### Finding the biaxial strain in the (001) plane that gives Zr2HfTiO8 (P2/m) a target mean nearest-neighbour distance

I look for the biaxial strain in the (001) plane at which the mean nearest-neighbour distance of Zr2HfTiO8 (P2/m) comes to 2.0318 Å, within 0.0009 Å, using r2SCAN in the unnamed code. The available settings are -1, 0, +1 and +2 %, and I have no runs between them.

The first run, at 0 %, gives 2.0372 Å.

The value so far is too high. Since stretching a crystal usually moves its atoms apart, I moved to -1 %, which gave 2.0313 Å.

With this, the search is done. The result is within the tolerance, and it took two runs.

Exactly 2.0318 Å would correspond to about -0.92 %, interpolated between the runs.